### Among sheets that contain gallium, one crystal with the wanted electron affinity

Among 13 sheets that contain gallium, a crystal is sought whose electron affinity is 3.40 eV, within 0.04 eV. Each candidate is calculated in turn with PBE0@PBE, using GPAW. The structures used were those relaxed previously with PBE, a separate method. The band gap of every candidate is known from previous calculations and is tabulated as follows.

```
candidate    band gap (eV)
GaInTe2               2.67
Al2GaSe2S             3.52
AlGa2Se2S             3.64
Ga3SbTe6              1.27
GaTeCl                3.78
GaInSe2               2.95
Ga2In4Se3S3           2.92
GaBiTe2Se             2.26
GaSe                  3.26
GaTe                  2.69
GaN                   4.17
Ga3Se2S               3.45
GaBi2SbTe6            1.19
```

For sheets that contain gallium, previous results indicate that the electron affinity is mostly smaller where the band gap is larger. Candidates are chosen accordingly. The search begins with GaBiTe2Se. Its electron affinity is calculated as 3.90 eV. As the value is above the target, GaSe is tried next, having a larger band gap (3.26 eV). It yields 3.41 eV. This lies within the tolerance of the target, and the crystal is the one looked for. The search ends after two runs.